### SiC (zinc blende): the thickness of a hydrogen-capped film with (110) faces that gives a chosen ionisation energy

This section asks which thickness of a hydrogen-capped film with (110) faces gives SiC (zinc blende) an ionisation energy of 5.031 eV, within 0.004 eV, and answers it with PBEsol+D3 calculations in SIESTA 5.4.2. All structures used here had first been relaxed with PBE. Calculations can be done at 6.2, 9.3, 12.4 and 15.5 Å and at no other setting.

A first calculation at 15.5 Å yields 5.019 eV. A value that is too low at the outermost setting leaves a single direction open. The search therefore continues with 12.4 Å and obtains 5.029 eV. With this value the target of 5.031 eV is met, and no further run is needed.